At what share of Ga replaced by Al does the band gap of Ga4In4Se5S3 (Pm) reach 1.43 eV, to within 0.02 eV? We answer this with calculations using HSE06@PBE in GPAW 26.7.0. Before these calculations were made, each structure was relaxed using PBE+D3(BJ). We are restricted to the settings 0, 25, 50, 75 and 100 %, since runs are possible at these and at no others.

The opening run is made at 75 %, and it returns 1.73 eV. Too high so far. To learn which way the value moves, we add a run at 100 %, which yields 1.74 eV. This was a step in the wrong direction. A run at 50 %, on the other side, returns 1.61 eV. The direction was correct but the distance too small, so 25 % comes next, giving 1.44 eV. The run at 25 %, giving 1.44 eV, satisfies the condition, and the search ends after four runs.